## Searching crystals of three elements for a wanted density

There are 8 crystals of three elements to choose from. We look for one with a density of 5.90 g/cm³, within 0.06 g/cm³. The density is calculated with PBE+D3 in GPAW 26.7.0, one candidate at a time.

The table below lists the candidates with their known mean atomic mass.

<table>
<tr><th>candidate</th><th>mean atomic mass (u)</th></tr>
<tr><td>Cd2SeS (P-4m2)</td><td>83.96</td></tr>
<tr><td>SrClF (P4/nmm)</td><td>47.36</td></tr>
<tr><td>CsGeI3 (cubic perovskite)</td><td>117.25</td></tr>
<tr><td>Pb2TeSe (P-4m2)</td><td>155.24</td></tr>
<tr><td>In2AsP (P-4m2)</td><td>83.88</td></tr>
<tr><td>GaInTe2 (P-6m2)</td><td>109.94</td></tr>
<tr><td>Ga2AsP (P-4m2)</td><td>61.34</td></tr>
<tr><td>Al2AsP (P-4m2)</td><td>39.96</td></tr>
</table>

Earlier data on crystals of three elements help here. In these, the density is mostly higher where the mean atomic mass is higher. This tells us which candidate to try.

We start with Ga2AsP. The result is 4.60 g/cm³.

This is too low. So we pick a crystal with a higher mean atomic mass: CsGeI3, with 117.25 u. It gives 4.56 g/cm³.

With CsGeI3, the result moved in the wrong direction. The rule of thumb failed here. Other factors besides the mean atomic mass must matter. The search goes on. We are below the target. Next is Pb2TeSe, with a higher mean atomic mass of 155.24 u. Its result is 5.89 g/cm³.

The tolerance is met. We have found the crystal we were looking for.